Among 11 crystals of space group P4/mmm, which one has a density of states near the Fermi level of 0.21 states/eV per atom, within 0.04 states/eV per atom? We calculate the density of states near the Fermi level one candidate at a time with PBE in SIESTA. The starting point is a set of structures relaxed with PBEsol, a different method from the one behind these results. We already know the mean atomic mass of all the candidates:

| candidate | mean atomic mass (u) |
|---|---|
| LiTiCo6C2 | 43 |
| MnFe5Co2Ni2 | 57 |
| RuMoSi4 | 52 |
| TiTaGe2O6 | 47 |
| CrWO6 | 41 |
| Ba2TiNbO6 | 51 |
| Ni5Si3Ge2 | 52 |
| Sr2VMnO6 | 38 |
| V2FeRu | 65 |
| BaCr2Sb2S | 86 |
| TaCo2Ir | 123 |

For crystals of space group P4/mmm, earlier results show that the mean atomic mass and the density of states near the Fermi level mostly rise together, with a higher mean atomic mass going along with a higher density of states near the Fermi level, and that guides the search. We start with TaCo2Ir, and its density of states near the Fermi level comes out as 0.80 states/eV per atom. We're above the target, so we pick BaCr2Sb2S, whose mean atomic mass of 86 u is lower. That gives 0.38 states/eV per atom. Drawing a straight line through the last two points, the target should sit near a mean atomic mass of 71 u. The closest remaining candidate is V2FeRu, at 65 u, which gives 1.17 states/eV per atom. That went the wrong way: V2FeRu takes us further from the target, which shows the mean atomic mass alone doesn't decide it. We keep going. We're above the target, so we pick Sr2VMnO6, whose mean atomic mass of 38 u is lower. That gives 0.21 states/eV per atom. So the search stops here, since this crystal is the one we were after, found after four runs.